We search among 9 crystals of three elements for one with a minimum direct gap of 1.26 eV within 0.10 eV, computing one candidate at a time with optB88-vdW in VASP 6.6.1. We first relax all structures with PBE and then run the calculations on them. The candidates and their known mean atomic mass are:

| candidate | structure | mean atomic mass (u) |
|---|---|---|
| MgGeO3 | C2/m | 28.99 |
| NbBiO5 | Cc | 54.55 |
| RbAu3S2 | C2/m | 123.42 |
| MgSiO3 | C2/m | 20.08 |
| Sc3GaO6 | R3 | 30.06 |
| SiGeO4 | I4_1md | 27.45 |
| RbBiSe2 | R-3m | 113.10 |
| Zr3Si3N8 | P-6 | 33.57 |
| MgSnO3 | C2/m | 38.20 |

Among crystals of three elements, a higher mean atomic mass has mostly gone together with a smaller minimum direct gap in earlier results, and the search makes use of this.

We begin with RbBiSe2 and find 1.41 eV.

This is too high, so we take a crystal with a higher mean atomic mass next: RbAu3S2, whose mean atomic mass is 123.42 u. It gives 1.31 eV.

This crystal is the one the search looks for, and the search ends after two runs.